For TiOF2 (P4/mmm), we seek the pressure that yields a lattice parameter a of 3.90 Å to within 0.01 Å, by means of PET-OMAD-S calculations in UPET. The search is restricted to the discrete settings 0, 1.5, 3, 4.5 and 6 GPa.

At 6 GPa, the first run returns 3.84 Å.

The result to date is too low. It is established that pressure usually shortens the lattice parameters, so the search continues with 4.5 GPa, for which a value of 3.85 Å is obtained.

The last step went the right way but stopped short of the target, so 3 GPa is tried next, returning 3.87 Å.

The direction of the last step was correct but its size too small. Continuing to 0 GPa gives 3.90 Å.

Agreement with 3.90 Å is thus achieved within the tolerance, concluding the search after four runs.